## The volume per atom of Sc2AlGaN4 (P3m1) as a function of strain along [1-100] under uniaxial stress: locating the target

This part of the work searches over strain along [1-100] under uniaxial stress for Sc2AlGaN4 (P3m1) until its volume per atom matches 12.407 Å³ to within 0.010 Å³, using PBEsol calculations in VASP 6.6.1. Only -3.6, -2.4, -1.2 and 0 % are open to us as settings for the runs.

First up is the run at -3.6 %, which gives 12.389 Å³. So far the result is too low. Since stretching a crystal usually gives it more volume, we moved to -1.2 % next, and that gave 12.483 Å³. The results at -3.6 % and -1.2 % bracket the target, so we tried -2.4 % in the middle ground and got 12.438 Å³. Settings -3.6 % and -2.4 % are neighbours, and the target of 12.407 Å³ lies between their results, but neither result is within the tolerance. The closest is -3.6 %, with 12.389 Å³. A straight line between the two results reaches 12.407 Å³ at about -3.2 %.

The runs above are summed up in the table that follows, in the order we ran them.

| strain (%) | volume per atom (Å³) |
|---|---|
| -3.6 | 12.389 |
| -1.2 | 12.483 |
| -2.4 | 12.438 |